We wish to identify which of 12 crystals of space group Fd-3m comes within 0.600 Å³ of a volume per atom of 27.224 Å³. Each candidate is calculated separately in VASP with r2SCAN.

The table below gives the mean atomic mass of each candidate, which is known in advance.

| candidate | mean atomic mass (u) |
|---|---|
| SnTe2 | 124.64 |
| TaTlO3 | 86.67 |
| HfS2 | 80.87 |
| Co | 58.93 |
| AlH3 | 7.50 |
| Si3As4 | 54.85 |
| Y2Ge2O7 | 39.55 |
| NaTaO3 | 50.39 |
| LiAl | 16.96 |
| Si3Sb4 | 81.61 |
| Si3P4 | 29.74 |
| SnSe2 | 92.22 |

Among crystals of space group Fd-3m, a higher mean atomic mass has mostly gone together with a larger volume per atom in earlier results. This helps us decide which candidate to try next.

A first calculation is made for HfS2. The result is 22.952 Å³. The result falls short of the target. Following the rule of thumb, we move to a higher mean atomic mass and calculate SnSe2, whose mean atomic mass is 92.22 u. The result is 27.248 Å³. Since the value lies within the tolerance, this is the crystal we set out to find. In total the search required two runs.